The aim was to find the biaxial strain in the (0001) plane at which WMoSe4 (P-6m2) attained a mean nearest-neighbour distance of 2.535 Å within 0.001 Å. Calculations were performed with PET-MAD-S 1.6+D3(BJ) in UPET. Only the settings -1, 0, +1 and +2 % were available for the calculations.

We started at 0 % and obtained 2.527 Å.

The value obtained so far was too low. Since stretching a crystal usually moves its atoms apart, the search moved to +2 %, which gave 2.542 Å.

A linear estimate from the last two runs placed the target near +1.1 %. The run at +1 %, the closest available setting, yielded 2.534 Å.

The target of 2.535 Å was thus met within the tolerance, and no further runs were made.